To find which of 11 crystals that contain chlorine reaches a band gap of 1.5 eV within 0.2 eV, the candidates are calculated in turn with PBE in VASP 6.6.1.

Before the search begins, the formation energy of each candidate is taken from earlier calculations and listed in the table that follows.

<table>
<tr><th>candidate</th><th>formation energy (eV/atom)</th></tr>
<tr><td>Ag4Au2BrCl5 (P3m1)</td><td>−0.281</td></tr>
<tr><td>Y4PClO4 (P2/m)</td><td>−3.030</td></tr>
<tr><td>Pb2BrClF2 (P4mm)</td><td>−1.764</td></tr>
<tr><td>Rb2YAuCl6 (Fm-3m)</td><td>−1.708</td></tr>
<tr><td>CsCuCl2 (Cmcm)</td><td>−1.207</td></tr>
<tr><td>K2MoBr3Cl3 (R3m)</td><td>−1.307</td></tr>
<tr><td>Li6CuCl8 (Fm-3m)</td><td>−1.564</td></tr>
<tr><td>Rb3BrCl2 (P-6m2)</td><td>−1.892</td></tr>
<tr><td>Sr4H4Br3Cl (I4mm)</td><td>−1.467</td></tr>
<tr><td>LiAg3Cl4 (C2/m)</td><td>−0.779</td></tr>
<tr><td>Na3VSb2Cl2 (Fmm2)</td><td>−0.656</td></tr>
</table>

The choice of candidates is guided by earlier results for crystals that contain chlorine: there, a higher formation energy mostly comes with a smaller band gap. The first crystal to be calculated is Rb3BrCl2, and the result is 4.2 eV. Since the value is too high, a candidate with a higher formation energy is chosen next. This is Na3VSb2Cl2, whose formation energy is −0.656 eV/atom, and its result is 0.0 eV. From the last two points, a straight line predicts a formation energy of roughly −1.097 eV/atom. The nearest remaining crystal is CsCuCl2, with −1.207 eV/atom. It yields 1.9 eV. The result is above the target. The search therefore moves to a crystal with a higher formation energy, LiAg3Cl4 (−0.779 eV/atom), which gives 1.5 eV. That meets the target of 1.5 eV within the tolerance, and the search stops after four runs.